Ge3TeSeS (Cm): shear strain between [010] and [001] required for a target band gap

For Ge3TeSeS (Cm), the shear strain between [010] and [001] giving a band gap of 0.37 eV within 0.02 eV is located with PBE calculations in GPAW. Runs exist for 0, +2.25, +4.5 and +6.75 % and for no other setting.

A first run at 0 % gives 0.56 eV. The value from the first run, made at an extreme setting, exceeds the target. The search therefore moves to the settings on one side, starting with +2.25 %, which gives 0.48 eV. A linear estimate from the last two runs puts the target at about +5.3 %. The nearest setting available is +4.5 %, which gives 0.37 eV. The result matches the target of 0.37 eV within tolerance, and no further runs are needed.

The runs described above are summarized in the following table, in order of execution.

```
strain (%)  band gap (eV)
0                    0.56
2.25                 0.48
4.5                  0.37
```